**Solution: choosing the share of O replaced by S that gives BaTiO3 (cubic perovskite) its wanted mean nearest-neighbour distance**

Sought is the share of O replaced by S that brings the mean nearest-neighbour distance of BaTiO3 (cubic perovskite) to 2.2980 Å, to within 0.0200 Å, as calculated with r2SCAN in VASP. Only the following settings are available: 0, 33.3, 66.7, 83.3 and 100 %.

The first run, at 100 %, gives 2.6097 Å. Result of the first run: too high, at an extreme setting. That leaves the settings on one side only. Next: 66.7 %, which gives 2.4024 Å.

Right direction, too short a step: 33.3 % is tried next and gives 2.2916 Å. At 33.3 % the result is 2.2916 Å, which meets the target of 2.2980 Å. That took three runs in all. Between the runs, an interpolation gives about 35.2 % for exactly 2.2980 Å.